Goal: find among 13 crystals that contain nickel a crystal whose formation energy is −0.4582 eV/atom, within 0.0200 eV/atom. Each candidate was calculated separately with MACE-MPA-0 in MACE.

Values of mean nearest-neighbour distance for all candidates were available from earlier calculations:

```
candidate	structure	mean nearest-neighbour distance (Å)
Fe2NiPt	R3m	2.556
Mn2Fe2CoNiPt2	Pc	2.531
Ni2Pd	Immm	2.556
Fe3CoNi8	C2/m	2.497
Ni4Pd4Si5Ge3	Pm	2.367
Ni3Pt	Fm-3m	2.522
Co2NiCu3Ir2	P2	2.556
Al8CoNi7	Pmmm	2.489
Ni3RuSi8	Cmmm	2.369
Ni2Si	Pnma	2.326
Ni5Pd2	Immm	2.507
Fe2CoNi2	I4/mmm	2.442
ZrNiSi4	P2/c	2.302
```

Earlier results had shown that, for crystals that contain nickel, the mean nearest-neighbour distance and formation energy mostly rise together, a larger mean nearest-neighbour distance going with a higher formation energy. This informed the choice.

A first calculation for Co2NiCu3Ir2 gave 0.1113 eV/atom. Too high. The next candidate, Ni4Pd4Si5Ge3, had a smaller mean nearest-neighbour distance of 2.367 Å and came out at −0.4528 eV/atom. So this was the crystal in question, found after two runs.